The lattice parameter a of SrHg (CsCl type) depends on the share of Sr replaced by Ba. We seek the setting that gives 5.63 Å, within 0.01 Å, using calculations with PBEsol in VASP 6.6.1. Calculations are available only at the following settings: 0, 33.3, 66.7 and 100 %.

At 66.7 %, the initial run gives 5.71 Å. The value exceeds the target, but one run does not tell us which way to proceed. We therefore try 33.3 %, which gives 5.63 Å. This lies within the tolerance of the target, and the search ends here after two runs.